**Finding a crystal with a chosen ionisation energy among films that contain germanium**

This section searches 9 films that contain germanium for an ionisation energy of 5.45 eV within 0.09 eV. Each candidate is calculated in turn with PBEsol in Quantum ESPRESSO 7.5. Earlier calculations give the band gap of each candidate, as the following table lists.

```
candidate          crystal structure                               film  band gap (eV)
Ge3Br(111)                         –  10 Å, H-capped, Br at the surface           0.19
MgGeO3(001)                     Pnma                              9.9 Å           1.99
RbGeCl3(100)                  P2_1/m                              5.5 Å           3.87
Ge2SnO6(001)                    C2/c                             10.6 Å           1.22
TiSiGeC(11-20)                  P3m1                              7.3 Å           0.37
Li2CdGe2Sn(11-20)                R3m                              4.5 Å           0.18
GeSnTeSe(11-20)                  R3m                              8.4 Å           0.56
PtGeO3(010)                       Cc                             17.6 Å           0.40
GeSn2Te2Se(11-20)               P3m1                              6.4 Å           0.30
```

Earlier results establish a rule that holds for films that contain germanium: the band gap and the ionisation energy mostly rise together. This rule steers the search. We begin with Li2CdGe2Sn(11-20), which gives 3.79 eV. Since the result is too low, the next candidate has a larger band gap. We choose MgGeO3(001) (1.99 eV) and obtain 6.81 eV. From a linear estimate through the last two results, the target lies at a band gap of about 1.17 eV. The closest remaining crystal, Ge2SnO6(001) (1.22 eV), gives 7.25 eV. For Ge2SnO6(001), the result departs from the target despite the rule of thumb. The band gap alone does not determine the outcome. To bring the result down, we take a crystal with a smaller band gap, namely Ge3Br(111) at 0.19 eV. Its result is 5.40 eV. This crystal meets the target of 5.45 eV, and the search stops.